# A crystal with the wanted effective hole mass among crystals of three elements

Among 12 crystals of three elements, I looked for one with an effective hole mass of 0.870 mₑ, within 0.060 mₑ, calculating one at a time with PBE+D3 in VASP.

From calculations done before, the band gap of each candidate is as follows:

| candidate | band gap (eV) |
|---|---|
| CsRb3H4 (Pm-3m) | 2.472 |
| Al3SbAs2 (I-4m2) | 1.141 |
| BiHS (P4/nmm) | 0.432 |
| Mg4CdO5 (Immm) | 2.322 |
| Sr2CdP2 (Ibam) | 1.008 |
| Na3BrO (Pm-3m) | 1.941 |
| ZnGeN2 (R-3m) | 0.759 |
| B2SbP (R3m) | 0.350 |
| Cd3Cl4F2 (I4/mmm) | 2.479 |
| Na3ClO (Pm-3m) | 2.118 |
| Sr2ZnP2 (Ibam) | 0.753 |
| Cs3RbH4 (Pm-3m) | 1.845 |

Earlier results for crystals of three elements show that those with a larger band gap mostly have a larger effective hole mass as well, so I used that to guide the choice. Starting with CsRb3H4, I got an effective hole mass of 0.798 mₑ. Since the result was too low, I moved to a crystal with a larger band gap, Cd3Cl4F2 (2.479 eV), and got 0.864 mₑ. That puts it within the tolerance, so I stopped the search with this crystal.